**Selection from crystals with the rock-salt structure by band gap**

For 9 crystals with the rock-salt structure, the aim was to find one with a band gap of 0.82 eV, within 0.20 eV. The band gap was obtained one candidate at a time, with HSE06 in PySCF. The calculations were done on structures that had previously been relaxed with PBE. The following table lists the mean atomic mass of each candidate, as already known:

<table>
<tr><th>candidate</th><th>mean atomic mass (u)</th></tr>
<tr><td>PbSe</td><td>143.1</td></tr>
<tr><td>CaSe</td><td>59.5</td></tr>
<tr><td>RbF</td><td>52.2</td></tr>
<tr><td>SrSe</td><td>83.3</td></tr>
<tr><td>TlBr</td><td>142.1</td></tr>
<tr><td>SrTe</td><td>107.6</td></tr>
<tr><td>PbS</td><td>119.6</td></tr>
<tr><td>SrO</td><td>51.8</td></tr>
<tr><td>TlI</td><td>165.6</td></tr>
</table>

For crystals with the rock-salt structure, a higher mean atomic mass has been found in earlier results to go mostly with a smaller band gap. The choice was guided by this.

1. The first candidate taken was SrSe, and its band gap came out as 3.50 eV.
2. Too high a result was obtained, and the next candidate, PbSe, was picked for its higher mean atomic mass of 143.1 u. Its result is 0.73 eV.

This lies within the tolerance, and the search was stopped after two runs, with this crystal as the result.